**Crystals that contain gallium screened for a target minimum optical phonon frequency**

Out of 9 crystals that contain gallium, one with a minimum optical phonon frequency of 51 cm⁻¹ is wanted, within 4 cm⁻¹. The minimum optical phonon frequency of each candidate is calculated separately, with PET-MAD-S 1.6 in UPET.

Previous calculations provide the mean nearest-neighbour distance for all candidates, summarised here.

| candidate | mean nearest-neighbour distance (Å) |
|---|---|
| Ga3In2BSb6 (P3m1) | 2.60 |
| GaCuW2O8 (P2) | 1.88 |
| ZnGa2Ni (P-3m1) | 2.39 |
| Ga2InB2N5 (I-4m2) | 1.78 |
| GaSbAsP (Pm) | 2.47 |
| GaBAsN (R3m) | 1.79 |
| Al2GaN3 (I-4m2) | 1.90 |
| Y5GaN6 (P3m1) | 2.25 |
| Ga2CuSnN4 (P-6m2) | 1.98 |

Among crystals that contain gallium, a larger mean nearest-neighbour distance has mostly gone together with a lower minimum optical phonon frequency in earlier results, and the search uses this to choose the next candidate. The first candidate is ZnGa2Ni, and its minimum optical phonon frequency comes out at 91 cm⁻¹. That is too high. A candidate with a larger mean nearest-neighbour distance is needed, so Ga3In2BSb6 (2.60 Å) comes next and gives 26 cm⁻¹. From the last two results, a straight line reaches the target at a mean nearest-neighbour distance of roughly 2.52 Å. The remaining candidate closest to this is GaSbAsP, at 2.47 Å, and it gives 30 cm⁻¹. After three runs, the search ends without a match. The results so far, together with the rule that guided the search, place the wanted crystal at a mean nearest-neighbour distance between 2.39 Å and 2.47 Å. None of the remaining candidates falls in that range. The closest result was that of GaSbAsP, at 30 cm⁻¹.